### Finding the share of Se replaced by S that gives Cd4TeSe3 (Pmm2) a chosen lattice parameter b

This search concerns Cd4TeSe3 (Pmm2). We want its lattice parameter b to come to 8.7583 Å, within 0.0100 Å, by choosing the share of Se replaced by S. Each setting is calculated with r2SCAN in VASP 6.6.1. The calculations can be done only at 0, 33.3, 66.7 and 100 %.

The first setting tried is 0 %. It yields 8.8398 Å.

The first run used the setting at one end of the range, and its result was too high. Only settings on one side of it are left. The next run uses 33.3 %. It gives 8.7567 Å. This result matches 8.7583 Å within the tolerance. So the search is complete.